Progress report: pressure and the change in volume per atom of KCdI3 (cubic perovskite)

The question for KCdI3 (cubic perovskite) is at which pressure its change in volume per atom reaches −7.395 %, within 0.700 %. I am answering it with CHGNet 0.3.0 calculations in the chgnet package. I have set up calculations at 2, 4, 6 and 8 GPa only. Settings between these values are not possible.

At 8 GPa I get −22.626 %. First run: extreme setting, value too low. Remaining settings lie on one side. Run at 4 GPa gives −14.090 %. The linear estimate from the last two runs is about 0.9 GPa. At 2 GPa, the nearest setting I can use, the result is −7.858 %. This result lies within the tolerance, and I ended the search at this point.